C (R-3m): finding the biaxial strain in the (0001) plane that gives the wanted density

Here we look for a biaxial strain in the (0001) plane that brings the density of C (R-3m) to 2.301 g/cm³. The tolerance is 0.010 g/cm³. The runs use LDA in SIESTA. Only a fixed set of settings can be run: -2, -1, 0, +1 and +2 %.

The first try is at 0 %, and it gives 2.360 g/cm³. The last value was too high. Since stretching a crystal usually lowers its density, the right move is toward +1 %. The result there is 2.305 g/cm³. The search ends here, after two runs, since this result meets the target within the tolerance.